Selection from crystals with the zinc-blende structure by Fermi velocity

From 13 crystals with the zinc-blende structure, a crystal with a Fermi velocity of 7.37 ×10⁵ m/s, within 0.30 ×10⁵ m/s, is to be found. Candidates are calculated singly with r2SCAN in GPAW 26.7.0. Relaxation of the crystal structures had been carried out with PBEsol in advance. Known values of the mean atomic mass for all candidates are as follows.

| candidate | mean atomic mass (u) |
|---|---|
| NbC | 52 |
| NiO | 37 |
| NaS | 28 |
| TaC | 96 |
| MoC | 54 |
| NiSb | 90 |
| FeN | 35 |
| NbN | 53 |
| PtGe | 134 |
| WP | 107 |
| PtSi | 112 |
| SnP | 75 |
| ZrAs | 83 |

For crystals with the zinc-blende structure, earlier calculations indicate that the Fermi velocity is mostly higher where the mean atomic mass is higher. Candidates are selected with this in mind. The search starts with PtSi, for which 10.03 ×10⁵ m/s is obtained. Too high. A lower mean atomic mass is chosen next, that of ZrAs (83 u), which yields 4.96 ×10⁵ m/s. The linear estimate based on the last two results is a mean atomic mass of 97 u. TaC, with 96 u, is the closest candidate left, and 7.64 ×10⁵ m/s is obtained. With three runs made in total, this crystal is identified as the one sought.